## Finding the strain along [100] under uniaxial stress that gives W2Si3Ge (Cmmm) the volume per atom we want

You wanted to know at which strain along [100] under uniaxial stress W2Si3Ge (Cmmm) has a volume per atom of 13.66 Å³, to within 0.01 Å³. I ran PBEsol in the unnamed code at several settings to find out. For the setting itself, the options are limited to -3, -2, -1 and 0 %.

First I tried -2 % and got 13.58 Å³. With the current value too low, and given that stretching a crystal usually gives it more volume, the sensible next step was 0 %. It produced 13.74 Å³. A linear estimate from the last two runs gives about -1.0 %. Running at -1 %, the nearest setting available, gave 13.66 Å³. Since that falls inside the tolerance, no further runs were needed. In total it took three runs.